We are looking among 10 crystals that contain niobium for one with a mean nearest-neighbour distance of 2.022 Å, give or take 0.020 Å. Candidates are calculated one by one with MACE-MPA-0 in MACE 0.3.16.

The mean atomic mass of each candidate is already known and is listed below.

```
candidate   structure  mean atomic mass (u)
TaNbN2           Ama2                  75.5
NbGe2          P6_222                  79.4
NbReB            Fmmm                  96.6
TiNbPb2O6      P4/mmm                  65.1
NaTaNbAgO6         R3                  50.1
HfTi2NbO8        C2/m                  41.3
TiNbSe4        Pmn2_1                  76.1
NbWSiC         P4/mmm                  79.2
NbPb2BiO6        Amm2                  81.2
NbCo2Ir        P4/mmm                 100.7
```

Among crystals that contain niobium, those with a higher mean atomic mass mostly have a larger mean nearest-neighbour distance as well, judging by earlier results. That shapes which candidate we try.

1. The first candidate is NbReB, and its mean nearest-neighbour distance comes out at 2.392 Å.
2. Too high. Next is TiNbPb2O6, whose mean atomic mass is lower at 65.1 u, and it gives 2.161 Å.
3. From the last two runs, a linear estimate suggests a mean atomic mass near 46.1 u. NaTaNbAgO6 is closest among the rest at 50.1 u, and it comes out at 2.029 Å.

This crystal fits the requirement, which wraps up the search after three runs.